The task is to find the pressure at which GaCuCl4 (Cmmm) has a minimum direct gap of 0.164 eV, within 0.020 eV, using PBEsol calculations in Quantum ESPRESSO 7.5. Not every setting is open to calculation. Runs can be carried out at 0, 2, 4, 6 and 8 GPa only.

Starting at 8 GPa, the calculation gives 0.522 eV. With the first run at a limit of the range and its value too high, the remaining candidates all lie on one side. Trying 4 GPa next gives 0.343 eV. The last two points, joined by a straight line, suggest about 0.0 GPa. Taking the nearest setting, 0 GPa, the result is 0.176 eV. With that, the target of 0.164 eV is met within the tolerance after three runs.